The aim is to find the biaxial strain in the (10-10) plane at which the density of ZnTe (P6_422) reaches 6.301 g/cm³, to within 0.010 g/cm³. This is answered with HSE06 calculations in VASP. The set of permitted settings is limited to -3, -2, -1 and 0 %, and any run must use one of these.

Run one is made at 0 % and gives 6.138 g/cm³.

The value so far is too low. Since stretching a crystal usually lowers its density, the next setting lies on the side this indicates, and -2 % gives 6.295 g/cm³. This is within tolerance of the target, so the search ends here.